For AuBr (P4_2/ncm), what number of layers gives a minimum direct gap of 1.58 eV within 0.02 eV? Calculations with LDA, done in VASP, will tell us. The structures themselves come from an earlier relaxation with PBE+D3(BJ), not from the method used for the properties. The available settings are 1, 2, 3 and 5 layers. Any answer therefore has to be one of these values.

To start, we try 1 layer, which gives 1.87 eV. With the starting setting at one extreme and its result too high, the remaining options all lay in one direction. Following that direction, 3 layers was run next and gave 1.47 eV.

At 1 layer we were on one side of the target and at 3 layers on the other. The next run, at 2 layers, sits between the two and gives 1.57 eV. That is close enough to the target of 1.58 eV, and no further runs were needed. In total the search took three runs.